At what pressure does the lattice parameter c of VMoN2 (P4/mmm) reach 4.158 Å, to within 0.004 Å? This is answered with a series of PBEsol calculations in VASP. Calculations can be carried out only at 0, 5, 10, 15 and 20 GPa, so any answer is restricted to these settings.

The search begins with a run at 0 GPa. The result is 4.196 Å. Because pressure usually shortens the lattice parameters and the current value is too high, the workflow selects 5 GPa as the next setting. It returns 4.177 Å. A linear estimate from the last two results puts the target at roughly 10.0 GPa, so the next run is at 10 GPa. It gives 4.159 Å. As this falls within the tolerance, the search is complete after three runs.

The table below lists every run described above, in the order in which it was carried out.

| pressure (GPa) | c (Å) |
|---|---|
| 0 | 4.196 |
| 5 | 4.177 |
| 10 | 4.159 |